### Which of the crystals that contain sulfur has the wanted maximum zone-centre phonon frequency without LO shift?

Exercise: which of 13 crystals that contain sulfur has a maximum zone-centre phonon frequency without LO shift of 881 cm⁻¹, within 10 cm⁻¹? The maximum zone-centre phonon frequency without LO shift is calculated with r2SCAN+rVV10 in VASP 6.6.1, one candidate at a time.

Start with what is known. Earlier calculations give the following volumes per atom for the candidates.

| candidate | structure | volume per atom (Å³) |
|---|---|---|
| TaS2 | CdI2 type | 19.482 |
| Al4Se3S | P3m1 | 24.183 |
| HfSeS | P-3m1 | 23.699 |
| BiSbTe2S | R3m | 30.921 |
| Ga2TeS | P-6m2 | 25.880 |
| MoSeS | R3m | 19.239 |
| Hf3Se5S | P3m1 | 24.696 |
| TaSnS4 | P-6m2 | 21.090 |
| HfPtSe2S2 | Pm | 21.963 |
| B2S3 | R-3c | 17.818 |
| TiS3 | P2_1/m | 18.557 |
| InSbTe2S | R3m | 29.107 |
| InS | R-3m | 26.436 |

What do earlier results tell us? For crystals that contain sulfur, the maximum zone-centre phonon frequency without LO shift is mostly lower when the volume per atom is larger. We pick candidates with this in mind.

Start with InSbTe2S. Its maximum zone-centre phonon frequency without LO shift is 204 cm⁻¹.

The value falls short of the target. Next is B2S3, with a smaller volume per atom, namely 17.818 Å³. The calculation gives 875 cm⁻¹.

This crystal meets the target of 881 cm⁻¹. We stop after two runs.